The aim here is to find the pressure at which the change in volume per atom of AlInSbP (Pmm2) reaches -2.8 % within 0.1 %, using PBEsol calculations in SIESTA 5.4.2. Runs are available at 0.5, 1, 1.5 and 2 GPa and at no other settings, which means the setting in question can only be one of these.

Starting at 1.5 GPa, the calculation gives -2.1 %. This is too high, and since one run alone does not show which way to go, a second run is made at 1 GPa, giving -1.5 %.

Drawing a straight line through the two most recent points puts the target at roughly 2.08 GPa, and the run at 2 GPa, the nearest available setting, yields -2.8 %. The result is within the tolerance of the target, which concludes the search.

For reference, the runs discussed so far are listed below in chronological order.

<table>
<tr><th>pressure (GPa)</th><th>change in volume (%)</th></tr>
<tr><td>1.5</td><td>-2.1</td></tr>
<tr><td>1</td><td>-1.5</td></tr>
<tr><td>2</td><td>-2.8</td></tr>
</table>